How to find the share of Zr replaced by Hf that gives ZrAlNi (P-62m) a wanted volume per atom

Our question is simple to state: what share of Zr replaced by Hf brings the volume per atom of ZrAlNi (P-62m) to 15.58 Å³, to within 0.02 Å³? Calculations with PBEsol in VASP will tell us. Runs are available at 0, 33.3, 66.7 and 100 % and at no other settings.

Starting at 66.7 %, the calculation returns 15.33 Å³.

That is too low. With one run we cannot yet tell which way to go, so we try 0 % next and get 15.58 Å³. This lies within the tolerance, so we are done.